### Finding the biaxial strain in the (001) plane at which BaAl4PbTe8 (P422) reaches a set density

Which biaxial strain in the (001) plane brings the density of BaAl4PbTe8 (P422) to 5.30 g/cm³, within 0.02 g/cm³? Calculations with PBE, done in GPAW 26.7.0, settle this. Calculations can be done at -3, -1.5, 0, +1.5 and +3 % and at no other setting.

At 0 %, the first run gives 5.06 g/cm³.

The value so far is too low. Since stretching a crystal usually lowers its density, the next setting is -3 %. It gives 5.30 g/cm³. This is within the tolerance. The search ends.